Searching crystals of space group R-3m for a given bulk modulus

Among 11 crystals of space group R-3m, we look for one with a bulk modulus of 34.4 GPa, within 7.0 GPa, calculating each candidate separately with PET-MAD-S 1.6 in UPET 0.3.1.

The table lists the mean nearest-neighbour distance of each candidate, taken from earlier calculations.

| candidate | mean nearest-neighbour distance (Å) |
|---|---|
| MgCdSe2 | 2.77 |
| Sc4C3 | 2.19 |
| YGa4N5 | 2.17 |
| Sc3In2N5 | 2.26 |
| LiYS2 | 2.73 |
| Al4CuPt | 2.51 |
| K4AsF | 2.87 |
| Mg4AlSb | 2.80 |
| AlPd3Pb2 | 2.75 |
| NaAgCl2 | 2.80 |
| Zr5HfN8 | 2.12 |

The choice here is guided by earlier results for crystals of space group R-3m: a larger mean nearest-neighbour distance mostly comes with a lower bulk modulus.

The search begins with K4AsF. Its bulk modulus is 19.1 GPa. To bring the value up, the search moves to a smaller mean nearest-neighbour distance. With 2.80 Å, NaAgCl2 is chosen, and it gives 36.1 GPa. This is the crystal that was sought, and no further candidates need to be checked.